### Screening of crystals that contain germanium for a target minimum direct gap

For 11 crystals that contain germanium, the minimum direct gap is computed one by one with SCAN using GPAW, until a value of 1.50 eV within 0.10 eV is found. Structural relaxation was carried out in advance with PBEsol. For each candidate, the mean atomic mass is available in advance, as shown below.

| candidate | structure | mean atomic mass (u) |
|---|---|---|
| SiGeO4 | P-42_1m | 27.5 |
| LiGe2N3 | Cmc2_1 | 32.4 |
| SrGaGeH | P3m1 | 57.7 |
| GeSnO4 | Cmmm | 42.6 |
| Si3GeO8 | C2 | 23.7 |
| ZrGeO4 | Cmmm | 38.0 |
| HfGeO4 | Cmmm | 52.5 |
| SiGe7 | C2/m | 67.1 |
| ZrPtGe | half-Heusler | 119.6 |
| TiGeO4 | Cmmm | 30.7 |
| Hf3GeO8 | P-4m2 | 61.3 |

For crystals that contain germanium, a smaller minimum direct gap has mostly been found together with a higher mean atomic mass in earlier results, and candidates are chosen on this basis.

For SiGe7, the first candidate, a minimum direct gap of 0.38 eV is calculated.

The value falls short of the target. Next, GeSnO4 is chosen for its lower mean atomic mass (42.6 u), and 1.55 eV is obtained.

The search is ended here, since this crystal is the one sought. It was found after two runs.